For a set of 11 crystals of three elements, a candidate with a maximum atomic spin moment of 3.276 μB, within 0.100 μB, was sought. The calculations were performed with VASP 6.6.1 and LAK, one candidate at a time. Below, the mean nearest-neighbour distance known from earlier calculations is tabulated for each of the candidates.

```
candidate,structure,mean nearest-neighbour distance (Å)
Fe2IrSn,F-43m,2.7028
Rb2CrF6,Fm-3m,2.0956
TaVO4,I-4m2,1.9932
Ta2CrN3,P-62m,2.0261
MgCr2S4,spinel,2.4395
MnPdSb,I-4m2,2.7492
VNiSi,half-Heusler,2.3821
MnCo2Si,Heusler,2.4486
MnNiO2,P2/m,2.1691
TiInF4,P-43m,1.9910
EuAl2In2,Imm2,2.8759
```

Candidates were selected with the help of earlier results for crystals of three elements, which show that a larger mean nearest-neighbour distance mostly coincides with a larger maximum atomic spin moment.

For Rb2CrF6, the first candidate, the maximum atomic spin moment was calculated as 2.075 μB. The value being below the target, the next candidate was VNiSi, which has a larger mean nearest-neighbour distance (2.3821 Å). It gave 0.953 μB. The value for VNiSi runs against the assumed trend and lies further from the target, which shows that more than the mean nearest-neighbour distance is involved. Further candidates were considered. As the value was too low, EuAl2In2 was taken next because of its larger mean nearest-neighbour distance of 2.8759 Å. A value of 6.483 μB was obtained. The value being above the target, the next candidate was MgCr2S4, which has a smaller mean nearest-neighbour distance (2.4395 Å). It gave 3.079 μB. A straight line through the last two results put the target at a mean nearest-neighbour distance of about 2.4648 Å. Of the candidates left, MnCo2Si came nearest, at 2.4486 Å, and gave 3.260 μB. The target is met by MnCo2Si, with a value of 3.260 μB, after five runs.